**Finding the right Fermi velocity among crystals of three elements**

We look for a crystal with a Fermi velocity of 9.72 ×10⁵ m/s, within 0.30 ×10⁵ m/s, among 15 crystals of three elements, calculating one candidate after another with PW91 in Elk. Each structure had first been relaxed with PBEsol, a separate method from that used for the calculations themselves. The mean atomic mass of each candidate is already known, and is listed below.

```
candidate        mean atomic mass (u)
SrAlSi (P-6m2)                   47.6
Pt2SbAs (P-6m2)                 146.7
CuPdSn2 (P-3m1)                 101.8
AgPdSn2 (P-3m1)                 112.9
HfMoC2 (P4/mmm)                  74.6
NbAgP2 (R-3m)                    65.7
Si2GeC (P-4m2)                   35.2
NiPdSn2 (P-3m1)                 100.6
Cu2AsF (P-4m2)                   55.3
HfWC2 (P4/mmm)                   96.6
ZrMoN2 (P-6m2)                   53.8
BaAlSi (P-6m2)                   64.1
ScBN2 (P4/mmm)                   20.9
LaAlSi (P-6m2)                   64.7
Cu2PF (P-4m2)                    44.3
```

For crystals of three elements, past results indicate that the mean atomic mass and the Fermi velocity tend to rise together. A higher mean atomic mass therefore points to a higher Fermi velocity, which informs the next choice.

For ZrMoN2, the first crystal calculated, the Fermi velocity is 2.62 ×10⁵ m/s. That is too low, so the next candidate should have a higher mean atomic mass: AgPdSn2, with 112.9 u. It gives 9.90 ×10⁵ m/s. With that result, the search has found its crystal, after two runs.